**Finding the share of Si replaced by Ge that gives Si (I4/mmm) a target band gap**

Calculations with HSE06 in PySCF are used to find out at which share of Si replaced by Ge the band gap of Si (I4/mmm) equals 0.9 eV, to within 0.1 eV. Before these calculations, the structures had been relaxed with a different method, r2SCAN. Runs are available only at the following settings: 0, 37.5, 62.5 and 87.5 %.

The search starts at 37.5 %, where the result is 0.4 eV. This is below the target, and a single run does not show which way to move, so a second run is made at 62.5 %. It gives 0.2 eV. The last step increased the distance to the target, so the next setting, 0 %, lies on the other side. It gives 0.9 eV. With this result inside the tolerance, the workflow stops, having used three runs in total.